# Finding a crystal with a chosen band gap among crystals that contain lithium

The task is to find a crystal with a band gap of 1.1 eV among 8 crystals that contain lithium. A result within 0.1 eV counts. We run LDA in GPAW 26.7.0, one candidate at a time. The structures used here were not relaxed with the same method. They had been relaxed with PBE first.

The table below lists the mean atomic mass of each candidate. These values are already known.

| candidate | structure | mean atomic mass (u) |
|---|---|---|
| Li2MgGe2Pb | R3m | 65.11 |
| Li3GaMo2As2O14 | P-1 | 29.83 |
| LiBiO3 | R-3 | 52.78 |
| LiPbN | P4_2/mmc | 76.05 |
| Li2InPb | I4/mmm | 83.97 |
| KLiTa2O6 | R3 | 50.39 |
| Li2NbPO6 | R3 | 23.38 |
| Li2Mg3As2Se | P4/mmm | 39.45 |

Among crystals that contain lithium, a higher mean atomic mass mostly goes with a smaller band gap. This guides our choice. Our first calculation is for KLiTa2O6. It gives 2.6 eV. Above the target, so the next candidate should have a higher mean atomic mass. LiPbN, at 76.05 u, gives 0.0 eV. From a straight line through the last two results, we expect the target near a mean atomic mass of 65.19 u. Among those left, Li2MgGe2Pb is nearest, with 65.11 u. There we get 0.0 eV. Since the value is too low, a crystal with a lower mean atomic mass is chosen next. This is LiBiO3, with 52.78 u, and it gives 1.1 eV. That is our crystal. In total we made four runs.